Which of 10 crystals with the zinc-blende structure has a density of 5.83 g/cm³, within 0.20 g/cm³? We calculate the density with RPBE+D4 in the unnamed code, one candidate at a time.

The following table gives the known mean atomic mass for each candidate.

| candidate | mean atomic mass (u) |
|---|---|
| GaN | 41.9 |
| CuI | 95.2 |
| BP | 20.9 |
| CdTe | 120.0 |
| SiC | 20.0 |
| ZnSe | 72.2 |
| CdSe | 95.7 |
| CdS | 72.2 |
| HgSe | 139.8 |
| HgS | 116.3 |

We pick candidates with one trend in mind. In earlier results for crystals with the zinc-blende structure, a higher mean atomic mass mostly came with a higher density.

Starting with ZnSe, we get a density of 5.33 g/cm³.

That is too low, so the next candidate should have a higher mean atomic mass: CuI, with 95.2 u. It gives 6.00 g/cm³.

We are within the tolerance now, so the search stops here with this crystal after two runs.